The pressure at which the density of Pd2Pt2Si3Ge (Pm) reaches 10.961 g/cm³, within 0.050 g/cm³, was sought by calculations at the PET-OMat-S level with UPET. No runs can be carried out except at 0, 5, 10, 15 and 20 GPa.

A first calculation was made at 0 GPa, yielding 10.098 g/cm³. So far the result is too low. It is known that pressure raises the density. Accordingly, 5 GPa is chosen as the next setting, and 10.419 g/cm³ is obtained. A linear estimate from the two most recent runs gives about 13.4 GPa. Since 15 GPa is the nearest available setting, it was used. The result was 10.958 g/cm³. This lies within the tolerance, and the search is ended.